We asked at which pressure the volume per atom of VMoSn2Se8 (P2/m) reaches 20.9 Å³, to within 0.1 Å³, and answered this with LDA calculations in SIESTA 5.4.2. The setting can take only the values 0, 2, 4 and 6 GPa, and no other values were available for the calculations.

The first run, at 0 GPa, gives 22.3 Å³. Our value is too high. We know that pressure lowers the volume per atom, so the next setting to try is 2 GPa, and it yields 21.5 Å³. The linear estimate based on the last two runs is about 3.5 GPa. At 4 GPa, the nearest setting available, the result is 20.9 Å³. With 20.9 Å³ at 4 GPa, the target is met, after three runs.